This entry records a search for the pressure that brings the Fermi velocity of LiAgSn2 (P-3m1) to 9.500 ×10⁵ m/s, with a tolerance of 0.030 ×10⁵ m/s. Each run uses PBE in VASP 6.6.1. The settings open to calculation are limited to 0, 0.5, 1 and 2 GPa.

The search begins at 0 GPa, which gives 9.337 ×10⁵ m/s. A value below the target from the first run, taken at an end of the range, leaves only one direction open. Next in that direction is 0.5 GPa, with a result of 9.516 ×10⁵ m/s. The target is met at 0.5 GPa, where the value is 9.516 ×10⁵ m/s. The search took two runs.